Selection from crystals of four elements on the basis of volume per atom

Which of 10 crystals of four elements has a volume per atom of 10.2 Å³, within 0.2 Å³, was determined by calculating the volume per atom of the candidates one by one with SevenNet-0 in SevenNet.

The mean atomic mass of each candidate, which is already known, is listed in the following table.

```
candidate            mean atomic mass (u)
Mg3ZnS2O2 (Cmmm)                       29
CuWPb2O6 (Fm-3m)                       76
W2MoSiGe5 (C2)                         95
TiMnCo4Si2 (P4/nmm)                    49
La2ScBiO6 (R3)                         63
CoNi3Si2Ge2 (P4mm)                     55
ZrTiInN (P-6m2)                        67
LiCoPO4 (Pnma)                         23
Ba2TaAsO6 (P4/mmm)                     63
Ba2Zr3PbO9 (P4/mmm)                    60
```

Among crystals of four elements, a higher mean atomic mass has been found in earlier results to go mostly with a larger volume per atom, and the selection was guided accordingly.

The search was started with W2MoSiGe5, giving 15.1 Å³.

A crystal with a lower mean atomic mass was required, since the result was too high. For TiMnCo4Si2, with 49 u, the calculation yielded 11.4 Å³.

A straight line through the last two results put the target at a mean atomic mass of about 34 u. Of the candidates left, Mg3ZnS2O2 came nearest, at 29 u, and gave 14.1 Å³.

With Mg3ZnS2O2, the result departed from the target despite the rule of thumb, so the mean atomic mass is evidently not decisive on its own. The search was then continued. Since the value exceeded the target, LiCoPO4, with a lower mean atomic mass of 23 u, was calculated next, yielding 10.2 Å³.

With this value, the crystal sought was found, and no further candidates were examined.